Here we search 11 crystals that contain oxygen for a density of 3.88 g/cm³, allowing 0.20 g/cm³ either way. Every calculation is a PET-OMAD-S+D3(BJ) run in UPET 0.3.1, made for one candidate before moving on.

The table lists the candidates together with their mean atomic masses, which are already known.

\begin{tabular}{lrr}
\hline
candidate & structure & mean atomic mass (u) \\
\hline
ZrHf3O8 & Amm2 & 62.9 \\
Li2BiAsO6 & R3 & 39.4 \\
ZnSO4 & Pnma & 26.9 \\
HfWO5 & I4mm & 63.2 \\
ZrSiO4 & I4\_1/amd & 30.6 \\
LaAlO3 & Imma & 42.8 \\
BaO & P6\_3/mmc & 76.7 \\
H2SeO3 & P1 & 21.5 \\
InGaZnO4 & R3m & 44.8 \\
CrMoO6 & Pm & 30.5 \\
LaTaO4 & Cmc2\_1 & 64.0 \\
\hline
\end{tabular}

Earlier results for crystals that contain oxygen show that those with a higher mean atomic mass mostly have a higher density. We use this to guide the choice.

The first candidate is BaO, whose density comes out at 5.36 g/cm³. That is too high, so we turn to a crystal with a lower mean atomic mass: ZrHf3O8, whose mean atomic mass is 62.9 u. It gives 9.75 g/cm³. The value for ZrHf3O8 lies further from the target than before. The mean atomic mass is evidently not all that counts, and we proceed. To bring the value down, we move to H2SeO3, whose mean atomic mass of 21.5 u is lower. Its result is 3.38 g/cm³. A straight line through the last two results puts the target at a mean atomic mass of about 24.7 u. Of the candidates left, ZnSO4 (26.9 u) comes nearest, and it gives 4.00 g/cm³. That matches the target of 3.88 g/cm³, so this crystal is the one sought.